To find where the mean nearest-neighbour distance of Na2AsPH8O10 (Pm) equals 1.282 Å within 0.001 Å, we vary the pressure and calculate each setting with PBEsol in VASP 6.6.1. We compute this quantity only at 0, 3, 6 and 9 GPa.

The search begins at 0 GPa, which yields 1.292 Å. The value so far is too high. Since pressure usually brings the atoms closer together, the next run uses 3 GPa, which gives 1.282 Å. With this value inside the tolerance around the target of 1.282 Å, the search concludes.